Problem: which of 14 crystals of two elements has a band gap of 7.721 eV, to within 0.300 eV? We calculate the band gap with LDA in PySCF, one candidate at a time. Keep in mind that the geometries come from an HSE06+D3 relaxation carried out beforehand. The mean atomic mass is already known for every candidate and is listed below.

| candidate | structure | mean atomic mass (u) |
|---|---|---|
| ZrS2 | CdI2 type | 52 |
| CO2 | rutile | 15 |
| Bi2Te3 | R3m | 160 |
| HfS3 | P2_1/m | 69 |
| SnS2 | R-3m | 61 |
| HgCl2 | fluorite | 90 |
| CS2 | rutile | 25 |
| ZrSe2 | CdI2 type | 83 |
| CO2 | Pnma | 15 |
| HgCl2 | Pnma | 90 |
| AuCl3 | P2_1/c | 76 |
| SbS2 | C2/m | 62 |
| HgCl2 | CdI2 type | 90 |
| SnS2 | CdI2 type | 61 |

In earlier work on crystals of two elements, crystals with a higher mean atomic mass mostly had a smaller band gap. We rely on this trend, within crystals of two elements, to pick the next candidate. Our first candidate, Bi2Te3, gives 0.230 eV. With the value too low, the next choice is ZrS2, which has a lower mean atomic mass of 52 u and gives 0.861 eV. As the value falls short of the target, the next candidate is chosen with a lower mean atomic mass. This is CO2 (Pnma) (15 u), which yields 7.798 eV. This is the crystal that meets the target of 7.721 eV, so the search is complete.